## Which of the crystals with the zinc-blende structure has the wanted band gap

Task: among 12 crystals with the zinc-blende structure, find one with a band gap of 4.450 eV, within 0.070 eV. The band gap is calculated one candidate at a time with TPSS in VASP.

Below, the volume per atom of each candidate, taken from earlier calculations.

| candidate | volume per atom (Å³) |
|---|---|
| TaN | 13.435 |
| InN | 16.022 |
| InSb | 35.971 |
| GaP | 20.595 |
| SiC | 10.393 |
| AlP | 20.694 |
| BN | 5.956 |
| InP | 26.337 |
| HgS | 27.146 |
| GePb | 33.116 |
| BP | 11.734 |
| ZnSe | 22.961 |

The choice rests on earlier results for crystals with the zinc-blende structure. There, the band gap is mostly smaller where the volume per atom is larger.

A first run on BP returns a band gap of 1.257 eV. Below target, so BN is chosen for its smaller volume per atom of 5.956 Å³. It yields 4.448 eV. This is the crystal that was looked for.